A search among crystals of space group R-3 for a chosen volume per atom

The question was which of 10 crystals of space group R-3 has a volume per atom of 13.4 Å³, within 0.1 Å³. The volume per atom had to be calculated with rigid-ion Morse in LAMMPS for one candidate at a time. For all candidates the mean atomic mass was already available, as follows:

```
candidate  mean atomic mass (u)
MgTiO3                    24.03
Sc4Zr3O12                 33.97
CaTiO3                    27.19
TiZnO3                    32.25
BaTiO3                    46.64
SrTiO3                    36.70
ScAlO3                    23.99
CaSnO3                    41.36
CrFeO3                    31.17
Ti3SnO8                   32.53
```

In earlier results for crystals of space group R-3, the mean atomic masses and volumes per atom mostly rise together, a higher mean atomic mass going with a larger volume per atom. I used this when choosing among the candidates. For CrFeO3, the first candidate, the result was 9.7 Å³. This value is too low. A higher mean atomic mass was called for, so I chose CaSnO3, at 41.36 u, which gave 13.4 Å³. This is the crystal I was looking for, so the search ends here.